For Sc3Al2GaN6 (Amm2), we look for the biaxial strain in the (100) plane that brings the minimum direct gap to 1.41 eV, within 0.03 eV. Each run uses PBEsol in VASP 6.6.1. Here the calculations cover -2.4, -1.2, 0, +1.2 and +2.4 % and no other settings.

At -1.2 %, our first calculation gives 1.89 eV. That is too high, and one run doesn't tell us which way to go, so we try -2.4 % next, which gives 2.05 eV. We take a linear estimate through the last two runs: about +2.4 %. The nearest available setting, +2.4 %, gives 1.41 eV. We are within the tolerance now, so we can stop. In total it takes three runs.